To find the pressure at which the Fermi velocity of InAg3 (Cu3Au type) comes to 12.94 ×10⁵ m/s (within 0.06 ×10⁵ m/s), I ran PBEsol calculations in GPAW. Settings other than 0, 5, 10, 15 and 20 GPa could not be run, so only those values are covered.

I began at 0 GPa and got 12.26 ×10⁵ m/s.

With the first run at the end of the range already too low, the search could only move one way. Running 5 GPa gave 12.64 ×10⁵ m/s.

Linearly, the last two runs point to about 8.9 GPa. I used 10 GPa, the nearest setting, and got 12.96 ×10⁵ m/s.

Close enough: the result is within tolerance, and three runs were needed in total.